Control of the lattice parameter b of KScPb2O6 (Amm2) by the pressure

Calculations with PBEsol in VASP 6.6.1 locate the pressure at which the lattice parameter b of KScPb2O6 (Amm2) comes to 5.77 Å, accepting a deviation of 0.01 Å. We compute this quantity only at 0, 4, 8 and 12 GPa.

A first calculation at 4 GPa gives 5.82 Å. So far the value is too high. The known trend that pressure usually shortens the lattice parameters points toward 8 GPa, and the run there produces 5.77 Å. This run satisfies the tolerance and completes the search.